Finding a crystal with a wanted ionisation energy among films that contain arsenic

In this example, the question is which of 11 films that contain arsenic has an ionisation energy of 5.355 eV, within 0.040 eV. We calculate the ionisation energy for one candidate at a time, using PBE+D3 in CP2K. These calculations start from structures that had already been relaxed with PBE. From earlier calculations we already know the band gap of each candidate. The table lists them.

\begin{tabular}{lrrr}
\hline
candidate & crystal structure & film & band gap (eV) \\
\hline
LiGaAsI(11-20) & R3m & 12.4 Å & 1.09 \\
Ga2AsP(11-20) & R3m & 6.0 Å & 0.42 \\
CaCd2As2(11-20) & P-3m1 & 4.5 Å & 1.08 \\
GaInAsN(11-20) & R3m & 7.4 Å & 0.21 \\
Al2Ga3As3P2(11-20) & R3m & 8.0 Å & 1.17 \\
Al4AsP3(11-20) & R3m & 3.9 Å & 2.24 \\
Al5Ga5In5Sb6As9(010) & – & 10 Å, Sb at the surface & 0.28 \\
GaIn4As3P2(100) & Imm2 & 4.2 Å & 1.31 \\
AlAs(110) & zinc blende & 6.1 Å & 0.31 \\
GaAs(10-10) & wurtzite & 10.6 Å & 0.84 \\
Ga5SbAs2P2(11-20) & R3m & 4.1 Å & 1.56 \\
\hline
\end{tabular}

What do earlier results for films that contain arsenic tell us? Mostly, a larger band gap goes together with a higher ionisation energy, and we will let this guide the choice.

Starting with GaInAsN(11-20), the calculation yields 4.501 eV. Because the result is too low, we choose GaIn4As3P2(100), whose band gap of 1.31 eV is larger. Its result is 5.225 eV. Using a straight line through the two latest results, the estimate is a band gap of about 1.51 eV. Of the candidates left, Ga5SbAs2P2(11-20) (1.56 eV) is closest, and its result is 5.335 eV. Here we have found the crystal we wanted, after three runs.